## A screen of crystals that contain tantalum by formation energy

Among 16 crystals that contain tantalum, one was sought with a formation energy of -1.887 eV/atom, within 0.090 eV/atom. The SCAN calculations, run in VASP, took one candidate at a time. The mean nearest-neighbour distance of the candidates had been calculated before, and the values appear in the table below.

| candidate | structure | mean nearest-neighbour distance (Å) |
|---|---|---|
| TaAg | Cmmm | 2.72 |
| NaMg14Ta | P-6m2 | 3.06 |
| TiTa2N | P4/nmm | 2.21 |
| TaAs | P-62m | 2.51 |
| TaNbC2 | P-6 | 2.15 |
| Ta3Sb | Pm-3n | 2.70 |
| Ta2PbBi2O9 | I4/mmm | 2.10 |
| TaVN2 | Pmm2 | 2.13 |
| TaCo6W | P-6m2 | 2.45 |
| TiTaSi | P4/nmm | 2.59 |
| TaPb2BiO6 | C2/m | 2.12 |
| TiTaN2 | Imm2 | 2.18 |
| TaVWC2 | R3m | 2.11 |
| TaSiC2 | P3m1 | 1.96 |
| TaCdO3 | cubic perovskite | 2.16 |
| ZrTaVSi6 | P2 | 2.53 |

Earlier results for crystals that contain tantalum showed that those with a larger mean nearest-neighbour distance mostly had a higher formation energy, and this guided the choice.

1. The calculation for TiTaSi, the first candidate, gave -0.536 eV/atom.
2. That was too high, so the next candidate had a smaller mean nearest-neighbour distance: TaPb2BiO6, with 2.12 Å. It gave -1.898 eV/atom.

With that result, the search had found its crystal after two runs.